The aim is to find the biaxial strain in the (0001) plane at which the minimum direct gap of ZnS (P6_3mc) reaches 3.758 eV, within 0.010 eV. This is determined with TASK calculations in GPAW. All structures used here had previously been relaxed with r2SCAN. Runs are available at -1.6, -0.8, 0, +0.8 and +1.6 % and at no intermediate or further settings.

The run at +1.6 % is the first and gives 3.658 eV. With the first run at the edge of the range giving too low a value, the search could only move in one direction. +0.8 % was therefore used next and gave 3.756 eV. Since this is close enough to 3.758 eV, the search is complete.